This section searches 10 phosphorus vacancies in crystals that contain nitrogen for a defect formation energy of 1.314 eV within 0.100 eV, calculating one candidate after another with PBEsol in VASP.

The maximum shift of a host atom of each candidate is known from earlier calculations and is listed below.

\begin{tabular}{lrrr}
\hline
candidate & crystal structure & defect & max. shift of a host atom (Å) \\
\hline
Al2Ga4P3N3 & P3m1 & P vacancy (site 2 of 3), cell of 35 atoms & 0.5 \\
In3AsPN & P3m1 & P vacancy, cell of 23 atoms & 0.9 \\
B5P4N & Cm & P vacancy (site 1 of 4), cell of 29 atoms & 0.6 \\
In3SbPN & P3m1 & P vacancy, cell of 23 atoms & 0.4 \\
AlIn3PN3 & P3m1 & P vacancy, cell of 31 atoms & 0.3 \\
Al2Ga2PN3 & P3m1 & P vacancy, cell of 31 atoms & 0.3 \\
In2PN & R3m & P vacancy, cell of 27 atoms & 0.4 \\
Al3SbPN & Cm & P vacancy, cell of 35 atoms & 0.6 \\
AlB2PN2 & Imm2 & P vacancy, cell of 29 atoms & 0.5 \\
AlGaPN & P3m1 & P vacancy, cell of 35 atoms & 0.3 \\
\hline
\end{tabular}

In earlier results for phosphorus vacancies in crystals that contain nitrogen, the defect formation energy mostly rises with the maximum shift of a host atom: a larger maximum shift of a host atom goes with a higher defect formation energy. The candidates are chosen accordingly.

1. Starting with the P vacancy in Al3SbPN, the calculated defect formation energy is 2.550 eV.
2. Since the value lies above the target, the P vacancy in Al2Ga4P3N3 is chosen for its smaller maximum shift of a host atom of 0.5 Å. It yields 1.324 eV.

This is the crystal sought. The search is complete after two runs.